# Matching a target band gap among crystals that contain scandium

Among 11 crystals that contain scandium, which one comes to a band gap of 3.19 eV, within 0.10 eV? To find out, PBE calculations are run in SIESTA 5.4.2, one crystal at a time. From previous calculations, the mean nearest-neighbour distances of the candidates are:

| candidate | structure | mean nearest-neighbour distance (Å) |
|---|---|---|
| ScTi6V | P-6m2 | 2.8719 |
| Sc2AlRu | P4/mmm | 2.8524 |
| Sc4N3F3 | C2 | 2.0815 |
| LaScO3 | Pnma | 2.1694 |
| Sc2SeO2 | I4/mmm | 2.2969 |
| ScTa | P-3m1 | 3.0241 |
| RbScTa2O6 | I-42m | 2.1334 |
| ScAl3N4 | Cc | 1.9272 |
| ScPtSb | half-Heusler | 2.7757 |
| Cs2ScInBr6 | Fm-3m | 2.9840 |
| Sc2AlIn2N5 | Cm | 2.1981 |

Earlier results for crystals that contain scandium show that those with a larger mean nearest-neighbour distance mostly have a smaller band gap. This guides the choice of the next candidate.

The search begins with LaScO3, whose band gap is 3.90 eV. That is above the target, so the next candidate has a larger mean nearest-neighbour distance: Sc2SeO2, at 2.2969 Å. It gives 1.18 eV. A straight line through the last two results puts the target at a mean nearest-neighbour distance of about 2.2027 Å. Of the crystals left, Sc2AlIn2N5 comes nearest, at 2.1981 Å, and gives 1.84 eV. No crystal was found. Over three runs, the results narrowed the expected mean nearest-neighbour distance to the range from 2.1694 Å to 2.1981 Å, and the rule used for the search points to the same range. None of the remaining candidates has a mean nearest-neighbour distance there. LaScO3 came closest, with 3.90 eV.